**On the biaxial strain in the (0001) plane required for a given mean nearest-neighbour distance of Al2AsP (R3m)**

For Al2AsP (R3m), the biaxial strain in the (0001) plane is sought at which the mean nearest-neighbour distance comes to 2.3815 Å, within 0.0020 Å. Each run is a calculation with GFN1-xTB in tblite 0.8.0. The set of settings at which calculations were possible is limited to -3, -1.5, 0, +1.5 and +3 %.

The search begins at 0 %, where the value obtained is 2.3857 Å.

Given that the present result is too high, and given that stretching a crystal usually moves its atoms apart, the appropriate next setting is -3 %. It gives 2.3582 Å.

Since the results at -3 % and 0 % bracket the target, a run is made at -1.5 %, which lies between them. The value obtained is 2.3741 Å.

No available setting meets the target. The target of 2.3815 Å lies between the results for the neighbouring settings -1.5 % and 0 %, yet neither result falls within the tolerance. The closer of the two is 0 %, with 2.3857 Å. Linear interpolation between them reaches the target at approximately -0.5 %.